# Adjusting biaxial strain in the (001) plane to set the volume per atom of InP (zinc blende)

Target: volume per atom of InP (zinc blende) equal to 25.39 Å³, tolerance 0.02 Å³. Variable: biaxial strain in the (001) plane. Method: PBEsol. Program: VASP. Runs are available only at the following settings: -1.5, -1, -0.5 and 0 %.

The initial calculation at -1.5 % yields 25.05 Å³. Because stretching a crystal usually gives it more volume, and the value obtained so far is too low, the search moves to -1 %. This run gives 25.17 Å³.

A straight line through the last two runs reaches the target at about -0.08 %. The nearest available setting is 0 %, which gives 25.40 Å³. This value lies within the tolerance around the target of 25.39 Å³, so the search stops here.